Finding a target band gap among crystals that contain indium

Using SIESTA with revPBE, we calculate the band gap of 10 crystals that contain indium one at a time, until one reaches 0.8 eV within 0.1 eV.

We already know the mean atomic mass of each crystal, and the table gives these values.

| candidate | mean atomic mass (u) |
|---|---|
| InPN2O (Cm) | 38.0 |
| YAl2InN4 (Pmmm) | 39.2 |
| ScInN2 (P-4m2) | 46.9 |
| TaVIn2O8 (Amm2) | 49.1 |
| AlGaIn2N4 (P3m1) | 47.8 |
| AlIn3N4 (P-43m) | 53.4 |
| InCu6Sn (P4/mmm) | 76.9 |
| Zr2InNiAu (Cmmm) | 110.6 |
| InAgAu2Sn (P3m1) | 147.1 |
| InN (rock salt) | 64.4 |

Among crystals that contain indium, a higher mean atomic mass has mostly gone together with a smaller band gap in earlier results. This helps us decide which candidate to try next.

1. We start the search with AlIn3N4 and obtain 0.4 eV.
2. We are below the target, and a crystal with a lower mean atomic mass comes next: YAl2InN4, at 39.2 u. Its result is 0.7 eV.

This is close enough to the target, so we have found the crystal in question.